Selection of a crystal from crystals that contain oxygen by its minimum direct gap

Which of 11 crystals that contain oxygen has a minimum direct gap of 2.4 eV, within 0.1 eV? The minimum direct gap is calculated for one candidate at a time, with G0W0@PBE in VASP. Relaxation of the crystal structures had been carried out with HSE06 in advance.

The mean atomic mass of each candidate is already known and is listed below.

```json
[
  {"candidate": "ScAuO2", "structure": "R-3m", "mean atomic mass (u)": 68},
  {"candidate": "LiScO2", "structure": "R-3m", "mean atomic mass (u)": 21},
  {"candidate": "BaSrTi2O6", "structure": "Pmm2", "mean atomic mass (u)": 42},
  {"candidate": "LaAlAg2O4", "structure": "C2/m", "mean atomic mass (u)": 56},
  {"candidate": "Ba2TiSnO6", "structure": "Fm-3m", "mean atomic mass (u)": 54},
  {"candidate": "BaCaTi2O6", "structure": "Pmm2", "mean atomic mass (u)": 37},
  {"candidate": "LaAlCu2O4", "structure": "C2/m", "mean atomic mass (u)": 45},
  {"candidate": "LaAlAu2O4", "structure": "C2/m", "mean atomic mass (u)": 78},
  {"candidate": "Na2CO3", "structure": "P6_3/mmc", "mean atomic mass (u)": 18},
  {"candidate": "NaScO2", "structure": "R-3m", "mean atomic mass (u)": 25},
  {"candidate": "ZnO", "structure": "P6_3mc", "mean atomic mass (u)": 41}
]
```

A trend known from earlier results for crystals that contain oxygen was used: a higher mean atomic mass mostly goes with a smaller minimum direct gap.

The calculation for the first candidate, Ba2TiSnO6, yields 4.9 eV. The last value lies above the target. Moving to a higher mean atomic mass, LaAlAu2O4 (78 u) is calculated, and 2.5 eV is obtained. The target of 2.4 eV is matched within the tolerance by this crystal, and the search was closed after two runs.